**Screening of crystals of space group Imm2 for a wanted maximum atomic spin moment**

A maximum atomic spin moment of 2.88 μB, to within 0.20 μB, is the aim of a search among 8 crystals of space group Imm2. Candidates are calculated one at a time with r2SCAN in the unnamed plane-wave code. Values of the mean nearest-neighbour distance, obtained in earlier calculations, are given for each candidate in the following table.

| candidate | mean nearest-neighbour distance (Å) |
|---|---|
| TbYAl8 | 2.7715 |
| InFe2Pb | 2.7043 |
| HfTiNbO6 | 2.1128 |
| Eu2MnCrBi4 | 3.0813 |
| Eu2MnCrSb4 | 2.9835 |
| TiTa2CrO8 | 1.9699 |
| CuSiO3 | 1.8100 |
| InFe6Pb5 | 2.7323 |

Among crystals of space group Imm2, a larger maximum atomic spin moment is mostly seen where the mean nearest-neighbour distance is larger, according to earlier results. This guides the selection.

1. As the first candidate, CuSiO3 is calculated, and its maximum atomic spin moment comes out as 0.62 μB.
2. The value lies below the target. The next candidate, HfTiNbO6, has a larger mean nearest-neighbour distance (2.1128 Å) and yields 0.43 μB.
3. For HfTiNbO6, the value departs from the target against expectation. Evidently more than the mean nearest-neighbour distance matters, and further candidates are calculated. As the value is too low, InFe2Pb is calculated next, its mean nearest-neighbour distance being larger at 2.7043 Å. The result is 2.73 μB.

With this result, the search is concluded. This crystal meets the target.